For CdSe (wurtzite), the question is which pressure yields a density of 5.762 g/cm³, within 0.008 g/cm³. The answer is sought through PET-MAD-S 1.6+D3(BJ) calculations performed with UPET 0.3.1. The runs were restricted to 0, 0.5, 1 and 1.5 GPa, and no other settings can be evaluated.

A first calculation is made at 0 GPa, with the result 5.606 g/cm³.

At this stage the result is too low. It is known that pressure raises the density. The search therefore moves to 0.5 GPa, where the value is 5.660 g/cm³.

From the last two runs, a linear estimate puts the target at approximately 1.44 GPa. The nearest setting that can be used is 1.5 GPa, which gives 5.764 g/cm³.

This lies within the tolerance, and the search ends here.

Table of all runs, listed in the order of execution:

| pressure (GPa) | density (g/cm³) |
|---|---|
| 0 | 5.606 |
| 0.5 | 5.660 |
| 1.5 | 5.764 |